At which strain along [0001] under uniaxial stress does the phonon-limited electron mobility at 300 K across the stress of GaBSbP (P3m1) come to 297 cm²/(V s), within 10 cm²/(V s)? This question is answered here with PBEsol calculations in Quantum ESPRESSO 7.5. Mobilities combine HSE06 bands (VASP) with GGA electron–phonon couplings (Quantum ESPRESSO). Only the settings -4.5, -3, -1.5 and 0 % were available for the runs.

The search begins at 0 %, where the result is 176 cm²/(V s). A value below the target was obtained in the first run, which used a setting at one end of the range. The search is therefore continued on the one remaining side, with -3 %. The result is 359 cm²/(V s). From a linear estimate based on the last two runs, the target should be reached at about -2.0 %. Running at the nearest available setting, -1.5 %, gives 299 cm²/(V s). Since this result lies within the tolerance, the search was complete after three runs.

To give a complete picture, the runs are set out below in the same order in which they were made.

| strain (%) | phonon-limited electron mobility at 300 K across the stress (cm²/(V s)) |
|---|---|
| 0 | 176 |
| -3 | 359 |
| -1.5 | 299 |